## Identification of a crystal with a prescribed density among crystals of space group P4/mmm that contain oxygen

Calculations with PBEsol in VASP are performed on one candidate at a time to find which of 10 crystals of space group P4/mmm that contain oxygen has a density of 6.623 g/cm³, within 0.080 g/cm³. Each candidate's mean atomic mass, already known, is given in the table below.

\begin{tabular}{lr}
\hline
candidate & mean atomic mass (u) \\
\hline
Sr2ZrTaO6 & 54.3 \\
Sr2TaAlO6 & 47.9 \\
BaTaAsO2 & 85.0 \\
BaAl2SnO6 & 40.6 \\
Ba2LaTaCu2O8 & 60.7 \\
LaBi2ClO4 & 82.0 \\
Ca2RuPbO6 & 48.4 \\
K2TaBiO6 & 56.4 \\
CsLaPb2O6 & 78.2 \\
BaVSO2 & 50.5 \\
\hline
\end{tabular}

For crystals of space group P4/mmm that contain oxygen, it is known from earlier results that the density is mostly higher where the mean atomic mass is higher. This relation served as a guide in the search.

For CsLaPb2O6, the first crystal calculated, the density comes out as 8.377 g/cm³. To lower the result, a crystal with a lower mean atomic mass is selected: Ca2RuPbO6 (48.4 u). Its calculation yields 6.023 g/cm³. A straight-line estimate through the latest two results gives a mean atomic mass of about 56.0 u. Of the candidates not yet calculated, K2TaBiO6 lies nearest, at 56.4 u, and yields 6.868 g/cm³. Linear estimation based on the previous two results points to a mean atomic mass of about 54.1 u. Accordingly, Sr2ZrTaO6, with 54.3 u, is calculated next, giving 6.653 g/cm³. The target of 6.623 g/cm³ is reached within the tolerance, and the search was completed after four runs with this crystal.